## Finding the pressure for a target density in Si5GeN8 (I-4)

Target: a density of 4.060 g/cm³ ± 0.010 g/cm³ for Si5GeN8 (I-4), by adjusting the pressure. Calculations: PBEsol, VASP 6.6.1. Runs are restricted to 0, 4, 8 and 12 GPa, and no other settings can be requested.

We start at 0 GPa and obtain 3.904 g/cm³. Pressure raises the density. With the value so far too low, the search continues at 8 GPa, which yields 4.024 g/cm³. From a linear estimate the target lies at about 10.4 GPa. Running at the nearest setting, 12 GPa, yields 4.081 g/cm³. The search ends without a match. The target of 4.060 g/cm³ falls between the results of the neighbouring settings 8 GPa and 12 GPa, and both miss it by more than the tolerance. 12 GPa comes closest, at 4.081 g/cm³. Linear interpolation puts the target near 10.5 GPa.